A search was undertaken among 10 crystals of space group Pm-3m for an electronic permittivity of 3.053, within 0.100. Candidates are treated individually, with PBEsol in VASP 6.6.1.

Earlier calculations provide the band gap for every candidate, as set out in the following table.

```
candidate,band gap (eV)
K4IF3,4.518
Ca4Te3Se,1.454
MgCd3F8,3.290
Ba4Te3Se,1.522
Na4Br3F,4.202
K4ICl3,4.520
Li8SeO3,2.655
Sr4Te3Se,1.641
K4HCl3,3.729
Sr3CaSe4,1.987
```

Earlier results for crystals of space group Pm-3m show that those with a larger band gap mostly have a lower electronic permittivity, and this guides the choice of candidates.

1. The search started from K4ICl3, for which the calculated electronic permittivity is 2.510.
2. The result lies below the target. Accordingly, Na4Br3F was selected, whose band gap of 4.202 eV is smaller. Its calculation yielded 2.667.
3. From a linear estimate through the last two points, a band gap of about 3.420 eV is expected to meet the target. MgCd3F8, with 3.290 eV, lies closest, and it gave 2.686.
4. The last result is too low, so a crystal with a smaller band gap was taken next: Li8SeO3, with a band gap of 2.655 eV. It gave 3.518.

The search has concluded without a match. On the basis of the results so far and the rule that guided the search, the wanted crystal should have a band gap between 2.655 eV and 3.290 eV, but none of the untried candidates falls in that interval. The closest result was that of MgCd3F8, at 2.686.